# Screening films that contain silicon for a target work function

Runs with PBE in VASP 6.6.1 are made on 14 films that contain silicon, one candidate at a time, to find one with a work function of 4.50 eV to within 0.04 eV.

Values of mean nearest-neighbour distance already calculated for the candidates:

```
candidate	crystal structure	film	mean nearest-neighbour distance (Å)
WSiGe(010)	–	8 Å, Ge at the surface	2.594
Nb2MnSi6(001)	C222	6.5 Å	2.490
NbSiAs(100)	P4/nmm	5.3 Å	2.590
TaNbSi2(010)	Amm2	4.9 Å	2.589
WSiC2(11-20)	P6_3mc	7.8 Å	1.902
Sc2Pt3Si2(010)	Pbam	13.1 Å	2.549
MoSiC2(11-20)	P6_3mc	6.2 Å	1.875
TaSi2(0001)	P6_222	6.6 Å	2.609
NiSi(100)	Pnma	13.0 Å	2.287
NbWSi4(100)	C2/m	12.1 Å	2.583
TiNbSi4(010)	Amm2	7.1 Å	2.477
VNiSi(110)	half-Heusler	5.8 Å	2.317
ZrSi2(001)	Cmcm	3.7 Å	2.491
HfTiSi4(010)	Amm2	7.2 Å	2.496
```

For films that contain silicon, earlier data show a smaller work function mostly accompanying a larger mean nearest-neighbour distance. That trend informs which candidate comes next.

1. Starting with TiNbSi4(010): 4.56 eV.
2. Since that is too high, HfTiSi4(010) is run next for its larger mean nearest-neighbour distance (2.496 Å). It gives 4.53 eV.

That is the one. Two runs in all.